At which pressure does LaCu2 (P6/mmm) reach a density of 7.91 g/cm³, within 0.04 g/cm³? We answer this with r2SCAN calculations in the unnamed plane-wave code. We can run at 0, 2.5, 5, 7.5 and 10 GPa only.

First, at 7.5 GPa: 7.83 g/cm³.

So far the result is too low. Given that pressure raises the density, 10 GPa is the natural next step, and it gives 8.02 g/cm³.

Neither 7.5 GPa nor 10 GPa, which are neighbours among the available settings, gives a result within the tolerance, although 7.91 g/cm³ lies between the two. Of these, 7.5 GPa is closer, with 7.83 g/cm³. A linear estimate places the target near 8.6 GPa.